Target: a minimum direct gap of 1.16 eV, within 0.20 eV. Candidates: 14 crystals that contain carbon. Method: LDA in CP2K 2026.2, one crystal per run.

For each candidate we already have the volume per atom from previous calculations, as listed here:

```
candidate    structure  volume per atom (Å³)
Si7C             I-42m                16.640
SnC              P-6m2                18.385
MgCO3             R-3c                 9.102
Si4GeC7            P-6                12.992
Si4PbC5            I-4                11.162
Sb6C5O5             Cm                14.001
TiSiC2           P-4m2                11.320
Na2MgC2O6          R-3                10.018
Si2CO6            C222                11.278
Al2CO            P-6m2                10.149
TiC        zinc blende                12.491
KCdHCO3          P-6m2                12.674
SnC           P6_3/mmc                22.139
Ti2CO2           I-4m2                11.881
```

We rely on a trend seen earlier for crystals that contain carbon: where the volume per atom is larger, the minimum direct gap is mostly smaller. This helps decide which candidate comes next.

We start with SnC (P-6m2). It gives 1.38 eV.

To bring the value down toward the target, we try a larger volume per atom. SnC (P6_3/mmc), at 22.139 Å³, gives 1.21 eV.

This crystal meets the target of 1.16 eV within the tolerance, so it is the one we were looking for, found after two runs.